This entry follows a search through 12 films with (100) faces for a density of states near the Fermi level of 0.76 states/eV per atom, within 0.02 states/eV per atom. Each candidate is calculated in turn with PBEsol, using Quantum ESPRESSO.

Here is the mean nearest-neighbour distance for each candidate, taken from earlier calculations.

```
candidate       crystal structure    film  mean nearest-neighbour distance (Å)
Rh5Ru(100)                   C2/m  11.3 Å                                 2.62
TiAu4(100)                   I4/m   6.5 Å                                 2.75
TiNbSi3Ge(100)                 C2   4.2 Å                                 2.56
MgMnGe(100)                P4/nmm   9.6 Å                                 2.53
Ta5MoC6(100)                 C2/m   9.4 Å                                 2.14
Cu2Pt(100)                 I4/mmm   4.1 Å                                 2.48
NiPt2Te3(100)                C2/m   8.3 Å                                 2.51
HfTiN2(100)                  C2/m   9.3 Å                                 2.08
Al4CuRh(100)                 I422   9.0 Å                                 2.48
BaSrSi4(100)                I-4m2   6.7 Å                                 2.62
NbVO4(100)                  I-4m2   3.9 Å                                 1.86
TiVO4(100)                   Cmmm   9.7 Å                                 1.85
```

In earlier results for films with (100) faces, the ones with a larger mean nearest-neighbour distance have mostly had a higher density of states near the Fermi level too. We use this to pick the next candidate.

A first calculation for TiVO4(100) gives a density of states near the Fermi level of 0.35 states/eV per atom. The result is below the target, so the next candidate should have a larger mean nearest-neighbour distance. Al4CuRh(100), with 2.48 Å, comes out at 0.39 states/eV per atom. Too low. We move to a larger mean nearest-neighbour distance and try TiAu4(100) (2.75 Å), which gives 0.78 states/eV per atom. That fits, so the search stops with this crystal.